Picking a crystal by density among crystals that contain aluminium

The question is which of 8 crystals that contain aluminium has a density of 5.13 g/cm³, within 0.20 g/cm³. I calculated the density with PBEsol in VASP 6.6.1, one candidate at a time. The table lists the mean atomic mass of each candidate, which was known beforehand:

\begin{tabular}{lrr}
\hline
candidate & structure & mean atomic mass (u) \\
\hline
Al4Bi2SbP & Pmm2 & 84.83 \\
TiAlPtRu & P4mm & 92.75 \\
AlSnS2F & P4/mmm & 45.76 \\
TiAlWMo & F-43m & 88.66 \\
AlCu2Ag & Imm2 & 65.49 \\
LaAl2Ni & Cmmm & 62.89 \\
Al2Co4Si3Ge & Cm & 44.66 \\
Al4Ga2SbAs5 & P3m1 & 61.98 \\
\hline
\end{tabular}

What helps here is that, in earlier results for crystals that contain aluminium, a higher mean atomic mass has mostly come with a higher density. So the mean atomic mass can guide which one to check. TiAlWMo comes first, at 9.63 g/cm³. Too high. Moving to a lower mean atomic mass, the next candidate is Al4Ga2SbAs5 (61.98 u), which gives 4.31 g/cm³. The linear estimate from the last two results is a mean atomic mass of about 66.09 u. AlCu2Ag comes closest among those left, with 65.49 u, and gives 8.10 g/cm³. From the last two results, a linear estimate gives a mean atomic mass of about 62.74 u. Of the remaining crystals, LaAl2Ni is nearest with 62.89 u. Its result is 5.26 g/cm³. This one meets the target of 5.13 g/cm³, so the search ends here after four runs.